Which pressure brings the density of Na2LiS3 (Amm2) to 2.137 g/cm³? We accept results within 0.010 g/cm³. Each run is done with GPAW 26.7.0 at the PBE level. Runs can be done at 0, 1.5, 3 and 4.5 GPa and nowhere else. Any answer has to come from one of these settings.

Run 1 is at 4.5 GPa and gives 2.210 g/cm³. The last result is too high. The relevant physics is that pressure raises the density. 3 GPa lies on the side this suggests. Its result is 2.137 g/cm³. This value is close enough to the target of 2.137 g/cm³. The search took two runs.